# Search over biaxial strain in its plane for a set electron affinity in GaSe (single layer)

This entry looks for the biaxial strain in its plane at which GaSe (single layer) has an electron affinity of 3.81 eV, within 0.02 eV. The runs use SCAN in VASP. No setting other than 0, +0.75, +1.5 and +2.25 % is open for a run.

First run: 3.66 eV at 0 %. An extreme setting was tried first. The value it gave was too low. Only one direction is left open. With +0.75 %, the value is 3.81 eV. That is within the allowed distance from 3.81 eV. The search is complete.